**Searching crystals of space group R-3m that contain sulfur for a given minimum direct gap**

Calculations with HSE06, run in VASP, are made one candidate at a time to find which of 12 crystals of space group R-3m that contain sulfur reaches a minimum direct gap of 1.8 eV, within 0.1 eV. The crystal structures had been relaxed with PBE before these calculations. For every candidate, the mean atomic mass is known in advance and given below.

| candidate | mean atomic mass (u) |
|---|---|
| Ti3PtS8 | 49.6 |
| NaBiS2 | 74.0 |
| Zr3PtS8 | 60.4 |
| CdPbS2 | 95.9 |
| Cs2Ga2SO3 | 60.7 |
| PtPb3S8 | 89.4 |
| Pb4SeS3 | 125.5 |
| Hf3PtS8 | 82.3 |
| RbYS2 | 59.6 |
| InCo3SnS2 | 67.8 |
| NaYS2 | 44.0 |
| KYS2 | 48.0 |

The choice here is guided by earlier results for crystals of space group R-3m that contain sulfur: a higher mean atomic mass mostly comes with a smaller minimum direct gap.

The search begins with Cs2Ga2SO3. Its minimum direct gap is 3.3 eV. Since the value is too high, we turn to Hf3PtS8, with a higher mean atomic mass of 82.3 u. The result is 1.7 eV. The result is close enough to 1.8 eV, so this crystal is the one the search was looking for.